Calculations in SIESTA with PW91 are used here. They should find the strain along [010] under uniaxial stress at which ZnSiO3 (C2/m) reaches a volume per atom of 9.715 Å³, within 0.007 Å³. Each run must use one of the listed settings. These are -2.25, -1.5, -0.75 and 0 %.

First try: −2.25 %. This gives 9.673 Å³.
Our value is too low. Because stretching a crystal usually gives it more volume, the search moves toward −1.5 %. That run gives 9.719 Å³.
It meets the tolerance. In total the search took two runs.
Interpolating between the runs, the value would be exactly 9.715 Å³ near −1.565 %.